The task is to find the share of Mg replaced by Cd at which MgO (rock salt) has a Debye temperature of 373 K, within 30 K. The calculations use MACE-MPA-0 in MACE 0.3.16. The available settings are limited to 0, 25, 50, 75 and 100 %.

At 0 %, the first calculation gives 886 K. At the extreme setting of the first run, the value is too high. This leaves settings on one side only. The search moves to 25 %. It gives 608 K. Joined by a straight line, the last two runs reach the target at about 46 %. So the next run is at 50 %, the nearest setting available. It gives 479 K. By a straight line through the last two results, the target lies at about 71 %. The nearest setting available is 75 %. There the result is 389 K. This is within the tolerance of the target. The search ends with four runs in total.